A search among crystals that contain tin for a crystal with a given effective electron mass

The task is to find, among 8 crystals that contain tin, a crystal with an effective electron mass of 0.71 mₑ to within 0.02 mₑ. Each candidate is calculated in turn with PBEsol in CP2K. Earlier calculations provide the band gap for every candidate, as summarised below.

| candidate | structure | band gap (eV) |
|---|---|---|
| HfGe2SnO8 | Cmm2 | 1.4 |
| BaSrTiSnO6 | F-43m | 2.7 |
| ZrSi2SnO8 | Pm | 3.0 |
| Hf2GeSnO8 | P2/m | 1.7 |
| TiGe2SnO6 | Fm-3m | 1.8 |
| Sn2Pb3O7 | Cmcm | 1.6 |
| BaCaSn2O6 | Amm2 | 0.5 |
| BaSr2Sn3O9 | P-3m1 | 0.5 |

Since earlier results for crystals that contain tin show a larger band gap mostly accompanying a larger effective electron mass, the search among them relied on this tendency.

The first calculation, for HfGe2SnO8, yields 0.25 mₑ.

Since the result lies below the target, we turn to a crystal with a larger band gap, namely BaSrTiSnO6 (2.7 eV), which yields 0.45 mₑ.

The value falls short of the target, so the next candidate has a larger band gap. This is ZrSi2SnO8, with 3.0 eV, and it gives 0.70 mₑ.

The search thus ends with this crystal as the one that was sought.